# A search over crystals of space group C2/m that contain sulfur for a given density

Which of 9 crystals of space group C2/m that contain sulfur has a density of 3.018 g/cm³, within 0.100 g/cm³? The density is calculated for one candidate at a time, with SevenNet-0+D3(BJ) in SevenNet.

The following table gives the known mean atomic mass of every candidate.

| candidate | mean atomic mass (u) |
|---|---|
| Zr2PtSnS8 | 63 |
| ZrSi3S8 | 36 |
| InS | 73 |
| ZrSn2S6 | 58 |
| PtSn2S6 | 69 |
| Sc2S3 | 37 |
| NbS2Cl2 | 46 |
| Bi4Se3S3 | 117 |
| MoSeS | 69 |

Since earlier results for crystals of space group C2/m that contain sulfur show that a higher mean atomic mass mostly comes with a higher density, the candidates are chosen with this in mind. The calculation for InS, the first candidate, yields 5.256 g/cm³. The result exceeds the target. The next candidate therefore has a lower mean atomic mass: ZrSi3S8 (36 u), which gives 3.051 g/cm³. This crystal is therefore the one that was sought, and the search ends here.